Adjustment of biaxial strain in the (001) plane to reach a target density in SnSb (rock salt)

The question considered here is the biaxial strain in the (001) plane at which SnSb (rock salt) attains a density of 6.974 g/cm³, with a tolerance of 0.020 g/cm³. Calculations with PET-OMAD-S, carried out in UPET, are used to answer it. Calculations are available only at 0, +1, +2 and +3 %.

Initially, a run is made at 0 %. It returns 7.098 g/cm³. The value obtained so far is too high. Since stretching a crystal usually lowers its density, the next setting is +1 %, which gives 6.978 g/cm³. The value is thus close enough to the target of 6.974 g/cm³, and the search concludes.